This search determines which of 8 crystals that contain yttrium reaches a mean nearest-neighbour distance of 1.951 Å within 0.010 Å. The mean nearest-neighbour distance is obtained with r2SCAN in the unnamed code, for one candidate per run.

For guidance, the previously known mean atomic mass of each candidate is listed.

| candidate | structure | mean atomic mass (u) |
|---|---|---|
| YScTa2O8 | C2 | 51.98 |
| YAlIn2N4 | I4/mmm | 50.19 |
| Na3Y3Se2S4 | P-1 | 51.82 |
| Ba2YNbO6 | P4/mmm | 55.25 |
| Y2ZnNiO6 | R-3 | 39.79 |
| YAl6InO12 | P1 | 27.88 |
| YIn4N5 | C2/m | 61.82 |
| YGa3N4 | Cmmm | 44.26 |

Earlier results for crystals that contain yttrium show that those with a higher mean atomic mass mostly have a larger mean nearest-neighbour distance. This guides the choice of candidates.

For YAl6InO12, the first crystal calculated, the mean nearest-neighbour distance comes out as 1.820 Å. The value is too low. YGa3N4, with its higher mean atomic mass of 44.26 u, is calculated next and yields 2.128 Å. The value is too high. Y2ZnNiO6, with its lower mean atomic mass of 39.79 u, is calculated next and yields 1.955 Å. This crystal meets the criterion, which concludes the search.